For InSe (R3m) we ask which share of In replaced by Al gives a lattice parameter b of 3.7639 Å within 0.0100 Å. The answer comes from a series of rev-vdW-DF2 calculations carried out in Quantum ESPRESSO. Only 0, 25, 50, 75 and 100 % can be chosen as settings for a run.

At 50 %, the starting point, the result is 3.8763 Å. Too high. With only one point we do not yet know which way to move, so we run at 25 % and get 3.9661 Å. Drawing a straight line through the last two points, we expect the target at about 81 %. At 75 %, the nearest setting we can use, the result is 3.8205 Å. From the last two runs, a straight line suggests 94 %. We take the nearest available setting, 100 %, and obtain 3.7583 Å. Since this lies within the tolerance, we stop here.